This entry tracks the search for the pressure that brings the density of Ni2SbAs (P-6m2) to 8.25 g/cm³, within 0.02 g/cm³, using PBE calculations in SIESTA. Runs exist for 0, 2, 4 and 8 GPa and for no other settings.

At 0 GPa, the first result is 7.99 g/cm³. The value so far is too low. Since pressure raises the density, the next setting to try is 2 GPa, which gives 8.12 g/cm³. Going by a straight line through the last two runs, the target should be at about 4.0 GPa. Running at the nearest setting, 4 GPa, gives 8.24 g/cm³. That is within the tolerance, so the search stops here.

To keep track, the runs above are listed again in the table, in the same order in which they were made.

<table>
<tr><th>pressure (GPa)</th><th>density (g/cm³)</th></tr>
<tr><td>0</td><td>7.99</td></tr>
<tr><td>2</td><td>8.12</td></tr>
<tr><td>4</td><td>8.24</td></tr>
</table>